**Matching a set density: survey of crystals of space group Pm-3n**

We require a crystal, from 10 crystals of space group Pm-3n, whose density is 9.463 g/cm³ (tolerance 0.300 g/cm³). Each candidate is calculated in turn with the unnamed code at the r2SCAN level. The following table gives the known mean atomic mass for every candidate.

```
candidate	mean atomic mass (u)
Ag	107.87
Mn	54.94
In	114.82
Ru	101.07
Co	58.93
Pt	195.08
Mg	24.30
As	74.92
Nb3Pb	121.48
P	30.97
```

The selection draws on earlier results for crystals of space group Pm-3n, in which a higher mean atomic mass has mostly been accompanied by a higher density. Ag was calculated first and gives 10.037 g/cm³. Since the value is too high, the search moves to a lower mean atomic mass and takes Ru (101.07 u), which yields 12.059 g/cm³. Ru went the wrong way, against the expected trend. Evidently the mean atomic mass does not decide the matter alone. Being too high, this points towards a lower mean atomic mass. The candidate Co, with a mean atomic mass of 58.93 u, gives 9.572 g/cm³. This crystal fits the target, and the search stops here.